You wanted to know at which biaxial strain in the (001) plane Ti3TaSi4 (Pmmm) has a density of 6.01 g/cm³, to within 0.01 g/cm³. I ran PBEsol in Quantum ESPRESSO at several settings to find out. For the setting itself, the options are limited to 0, +1.5, +3 and +4.5 %.

The first run, at +3 %, gave 6.09 g/cm³.

With the current value too high, and given that stretching a crystal usually lowers its density, the sensible next step was +4.5 %. It produced 6.01 g/cm³.

This lands close enough to the target of 6.01 g/cm³, and the search ended after two runs.